To establish the biaxial strain in its plane that gives MoSeS (single layer) a mean nearest-neighbour distance of 2.4844 Å (tolerance 0.0020 Å), a series of GFN1-xTB calculations was performed with tblite. Runs are available at -3, -1.5, 0, +1.5 and +3 % and at no other settings.

The first run was performed at 0 % and gave 2.4946 Å. The current result was too high, and given that stretching a crystal usually moves its atoms apart, the appropriate next setting was -3 %. This run returned 2.4735 Å. From a linear estimate through the last two runs, the target should be reached at roughly -1.5 %. At -1.5 %, the closest accessible setting, the value was 2.4837 Å. With this value inside the tolerance, the search was concluded.